We now seek, among 12 crystals that contain iron, a crystal with a formation energy of -1.607 eV/atom, allowing 0.070 eV/atom. The formation energy is obtained with PBEsol in VASP for one candidate after another.

The table below gives the mean atomic mass of each candidate, which is known beforehand.

<table>
<tr><th>candidate</th><th>structure</th><th>mean atomic mass (u)</th></tr>
<tr><td>Li2FeCoO4</td><td>I-4m2</td><td>24</td></tr>
<tr><td>Sc2Fe</td><td>I4/mcm</td><td>49</td></tr>
<tr><td>Fe2Sb2PS</td><td>Pm</td><td>70</td></tr>
<tr><td>FeCo3Ni6Ru2</td><td>Cm</td><td>66</td></tr>
<tr><td>FeSnPb</td><td>Ima2</td><td>127</td></tr>
<tr><td>Fe2RuSn3</td><td>Imma</td><td>95</td></tr>
<tr><td>Fe2Pb</td><td>P6_3/mmc</td><td>106</td></tr>
<tr><td>YHfFe4</td><td>F-43m</td><td>82</td></tr>
<tr><td>Fe3Pt2Re3</td><td>Amm2</td><td>140</td></tr>
<tr><td>FeHgSb2</td><td>P-3m1</td><td>125</td></tr>
<tr><td>CaFeSO</td><td>P6_3mc</td><td>36</td></tr>
<tr><td>KFe2Sb2</td><td>I4/mmm</td><td>79</td></tr>
</table>

For crystals that contain iron, previous results indicate that the mean atomic mass and the formation energy tend to rise together, those with a higher mean atomic mass mostly having a higher formation energy. We use this to pick candidates. First we calculate Sc2Fe, which gives -0.095 eV/atom. Too high. Following the rule of thumb, we choose Li2FeCoO4, whose mean atomic mass of 24 u is lower, and find -1.538 eV/atom. This crystal satisfies the search, which ends here after two runs.